### Among crystals of space group Pmc2_1, a crystal with the wanted mean nearest-neighbour distance

Out of 17 crystals of space group Pmc2_1, we want the one with a mean nearest-neighbour distance of 2.405 Å within 0.040 Å. The mean nearest-neighbour distance comes from MACE-MPA-0 calculations in MACE, done candidate by candidate. Each candidate's mean atomic mass is known in advance and given below.

\begin{tabular}{lr}
\hline
candidate & mean atomic mass (u) \\
\hline
ZrHfSi2 & 81.5 \\
ZrTiSi2 & 48.8 \\
Pt2SiGe & 122.7 \\
YNbO4 & 41.0 \\
VIrSi2 & 74.8 \\
PbSnS2 & 97.5 \\
CoIrSi2 & 76.8 \\
SrPbS2O8 & 40.6 \\
Pd2SiGe & 78.4 \\
Zn2SeS & 60.4 \\
FeNiB2 & 34.0 \\
Ca2ZrHfS6 & 54.2 \\
ScBN2 & 20.9 \\
Ni2SiGe & 54.5 \\
CoPdSi2 & 55.4 \\
YTaSiGe & 92.6 \\
CoNiSiGe & 54.6 \\
\hline
\end{tabular}

Earlier results for crystals of space group Pmc2_1 show that those with a higher mean atomic mass mostly have a larger mean nearest-neighbour distance. We use this to guide the choice among the candidates.

Our first calculation is for CoPdSi2: 2.302 Å.

The result is below the target. We move to a higher mean atomic mass and pick Zn2SeS (60.4 u), which gives 2.396 Å.

That is close enough to 2.405 Å, and this crystal is the one we were after.